This search looks for the share of Ge replaced by Si that brings the lattice parameter c of ZrGe3O8 (P2/m) to 9.2256 Å, to within 0.0100 Å, using MACE-MPA-0 in MACE 0.3.16. Runs are available at 0, 33.3, 66.7 and 100 % and at no other settings.

At 100 %, the opening run comes out at 8.9558 Å.

Since the opening run was already at an extreme setting and fell short, the search could only move in one direction from there. It turned next to 33.3 %, which yields 9.1485 Å.

Fitting a straight line to the last two points puts the target near 7 %. At 0 %, the nearest setting available, the result is 9.2271 Å.

That falls inside the tolerance, which brings the search to a close.

Taken together, the calculations described so far appear in the following table in the order in which they were run.

```
share replaced (%)   c (Å)
100                 8.9558
33.3                9.1485
0                   9.2271
```